Which of these 13 crystals that contain arsenic has a Debye temperature of 433.1 K, within 6.0 K? We find out by calculating Debye temperature for one candidate after another with SCAN in VASP. For guidance, this is the known mean atomic mass of each candidate:

<table>
<tr><th>candidate</th><th>mean atomic mass (u)</th></tr>
<tr><td>Al2SbAs (P-4m2)</td><td>62.66</td></tr>
<tr><td>Al4SbAs3 (P-43m)</td><td>56.81</td></tr>
<tr><td>Al2GaAsP2 (I-4m2)</td><td>43.43</td></tr>
<tr><td>AlAs (zinc blende)</td><td>50.95</td></tr>
<tr><td>Al2InAsP2 (I-4m2)</td><td>50.94</td></tr>
<tr><td>GaAs (zinc blende)</td><td>72.32</td></tr>
<tr><td>AlAs (wurtzite)</td><td>50.95</td></tr>
<tr><td>InAs (zinc blende)</td><td>94.87</td></tr>
<tr><td>Al3SbAs2 (P3m1)</td><td>58.76</td></tr>
<tr><td>Al4As3P (P-43m)</td><td>45.46</td></tr>
<tr><td>Al2BAsP2 (I-4m2)</td><td>33.61</td></tr>
<tr><td>NaLi2As (Heusler)</td><td>27.95</td></tr>
<tr><td>Al4Sb3As (I-42m)</td><td>68.52</td></tr>
</table>

Earlier results for crystals that contain arsenic show that those with a higher mean atomic mass mostly have a lower Debye temperature. We can use that to guide the choice.

1. The first candidate is Al2BAsP2, which gives 564.6 K.
2. The value being too high, the search turns to Al2SbAs, which has a higher mean atomic mass (62.66 u). Its calculated value is 342.3 K.
3. A linear estimate from the last two runs points to a mean atomic mass of around 50.79 u. So next is Al2InAsP2, at 50.94 u, and the result is 353.1 K.
4. This is too low. A crystal with a lower mean atomic mass is next. This is Al2GaAsP2, with a mean atomic mass of 43.43 u. It gives 468.5 K.
5. A straight line through the last two results puts the target at a mean atomic mass of about 45.73 u. The closest remaining candidate is Al4As3P, at 45.46 u, and it gives 431.6 K.

That's within the tolerance of the target, so we have found our crystal.